**Setting the density of Si3Ge3N8 (Cc) by varying the biaxial strain in the (010) plane**

We ask at which biaxial strain in the (010) plane the density of Si3Ge3N8 (Cc) reaches 4.03 g/cm³, within 0.01 g/cm³. We answer this with PBE calculations in the unnamed plane-wave code. Calculations are available only at 0, +1, +2 and +3 %.

Our first run uses 0 % and returns 4.20 g/cm³. The current result is too high. It is known that stretching a crystal usually lowers its density. This points to +2 %, which yields 4.09 g/cm³. Fitting a straight line to the last two points gives roughly +3.1 %. The nearest setting we can use is +3 %. It returns 4.04 g/cm³. With this result inside the tolerance, the search stops.